For InAlN2 (P3m1), the question is which share of Al replaced by B yields a mean nearest-neighbour distance of 1.9603 Å within 0.0100 Å. Calculations with TPSS, carried out in VASP, provide the answer. Calculations are available only at the following settings: 0, 33.3, 66.7 and 100 %.

At 33.3 %, the initial run returns 1.8256 Å. As the result is too low and the direction of change is not yet known, a second calculation at 100 % follows, giving 1.7115 Å.

The direction of that step was wrong. Trying 0 % on the other side instead, the result is 1.9595 Å. With the result now inside the tolerance, the search ends. It required three runs in all.

The following table summarizes each of the runs described above, in order of execution.

| share replaced (%) | mean nearest-neighbour distance (Å) |
|---|---|
| 33.3 | 1.8256 |
| 100 | 1.7115 |
| 0 | 1.9595 |